# Adjusting share of Se replaced by S to set the bulk modulus of WMoSe4 (P-6m2)

Target: bulk modulus of WMoSe4 (P-6m2) equal to 54.70 GPa, tolerance 0.40 GPa. Variable: share of Se replaced by S. Method: r2SCAN+D3(BJ). Program: the unnamed code. Runs are available only at the following settings: 0, 25, 50, 75 and 100 %.

The first run is made at 0 % and gives 52.55 GPa. The initial run, at the outermost available setting, gave a value that is too low. One side of the range is left. 25 % is tried next and yields 54.66 GPa. The result agrees with the target of 54.70 GPa within the tolerance. The search is complete after two runs.